# Search over biaxial strain in the (001) plane for a given volume per atom of CoNi3 (Cu3Au type)

The aim is to find the biaxial strain in the (001) plane at which the volume per atom of CoNi3 (Cu3Au type) reaches 10.48 Å³, to within 0.01 Å³. This is answered with PBEsol calculations in the unnamed code. It should be borne in mind that the workflow permits runs at 0, +0.8, +1.6 and +2.4 % alone.

At +2.4 %, the starting point, the result is 10.60 Å³.

It is known that stretching a crystal usually gives it more volume. With the present value too high, the search therefore moves to +1.6 %, which returns 10.54 Å³.

On a linear estimate from the two most recent runs, the target lies near +0.80 %. A run at +0.8 %, the nearest available setting, gives 10.47 Å³.

With this the target of 10.48 Å³ is met to within tolerance, and no further runs are needed.

For reference, the runs are summarised below in the sequence in which they were made.

```
strain (%),volume per atom (Å³)
2.4,10.60
1.6,10.54
0.8,10.47
```